This example asks at which biaxial strain in the (001) plane the density of TiTaVC3 (I4mm) equals 8.76 g/cm³, to within 0.02 g/cm³. We answer it by calculations in GPAW with PBEsol. Calculations are available only at the following settings: -1.6, -0.8, 0, +0.8 and +1.6 %.

We start at -0.8 % and obtain 8.86 g/cm³. The value so far is too high. Since stretching a crystal usually lowers its density, the next setting should lie on the side this indicates, so we try +0.8 %. It gives 8.63 g/cm³. A straight line through the last two runs reaches the target at about -0.10 %. The nearest available setting is 0 %, which gives 8.75 g/cm³. That is close enough to 8.76 g/cm³, and the search stops after three runs.